The aim was a lattice parameter b of 2.9229 Å for Al2B3P2N3 (Cm), within 0.0060 Å, by varying the pressure. Calculations used SevenNet-0 in SevenNet. Only 0, 5, 10 and 15 GPa are available as settings for the runs.

At 10 GPa, the result is 2.9658 Å. It is known that pressure usually shortens the lattice parameters. The result so far was too high, so the next setting was 15 GPa. This gave 2.9253 Å. The result is close enough to 2.9229 Å, so no further runs were needed.